### Thickness of a film with (001) faces needed for a given density of states near the Fermi level in Pt2Mo (Immm)

At what thickness of a film with (001) faces does the density of states near the Fermi level of Pt2Mo (Immm) come to 1.95 states/eV per atom, within a tolerance of 0.06 states/eV per atom? Calculations with PBE in CP2K are used to find out. Calculations for this entry are available only at 4.2, 8.4, 12.5 and 16.7 Å.

The search begins at 8.4 Å, where the result is 0.94 states/eV per atom. That falls short of the target, but one run alone does not reveal the direction to take. A second run at 12.5 Å yields 0.88 states/eV per atom. The last step went the wrong way, so the next run is at 4.2 Å, on the other side, and gives 1.98 states/eV per atom. This result lies within the tolerance, and the search ends.

The following table gathers all of these runs in the order in which they were carried out.

| thickness (Å) | DOS within 0.2 eV of the Fermi level (states/eV per atom) |
|---|---|
| 8.4 | 0.94 |
| 12.5 | 0.88 |
| 4.2 | 1.98 |